# Which of the crystals that contain lithium has the wanted maximum zone-centre phonon frequency without LO shift

There are 13 crystals that contain lithium to choose from. The aim is a maximum zone-centre phonon frequency without LO shift of 385 cm⁻¹, within 30 cm⁻¹. Candidates are calculated one after the other with WC in SIESTA 5.4.2. We already have the mean nearest-neighbour distance of each candidate from earlier calculations. The values are as follows.

```
candidate   structure  mean nearest-neighbour distance (Å)
BaLi2Se2       I4/mmm                               2.7429
LiNbO3            R-3                               1.9446
Li2AuAsS4       P-42m                               2.3211
LiAg2Br3         Cmmm                               2.8101
LiC6           P6/mmm                               1.5816
LiHgSnSb2       P-4m2                               2.9017
Li2As2C        I4/mmm                               2.1478
Cs2LiInCl6      Fm-3m                               2.7687
Li2TaSe2        P-4m2                               2.5751
Cs2LiSbI6       Fm-3m                               3.1357
Li2O            Pn-3m                               1.8053
Li2PbO2          C2/c                               1.9260
LiInO          P4/mmm                               2.1638
```

Among crystals that contain lithium, a larger mean nearest-neighbour distance mostly goes with a lower maximum zone-centre phonon frequency without LO shift. Earlier results show this. We use it to choose the next candidate.

The first crystal tried is Li2PbO2. The result is 753 cm⁻¹.

The result is too high. The search moves to a larger mean nearest-neighbour distance. The next candidate is Li2AuAsS4, at 2.3211 Å. It yields 393 cm⁻¹.

This is within the tolerance of the target. This crystal is the one we were looking for.